This section describes a search for the pressure at which the calculated volume per atom of Al4Sb3As (Cmmm) equals 20.42 Å³ within 0.08 Å³. All runs used LDA as implemented in CP2K 2026.2. Runs are available at 0, 2, 4 and 6 GPa and at no other settings.

Starting at 4 GPa, we obtain 19.32 Å³. Given that pressure lowers the volume per atom, and that the value found so far is too low, the search continues at 2 GPa. The result there is 19.81 Å³. From the last two runs, a linear estimate puts the target at approximately −0.5 GPa. At 0 GPa, the closest available setting, the value is 20.38 Å³. As this falls within the tolerance, the search stops, having taken three runs in total.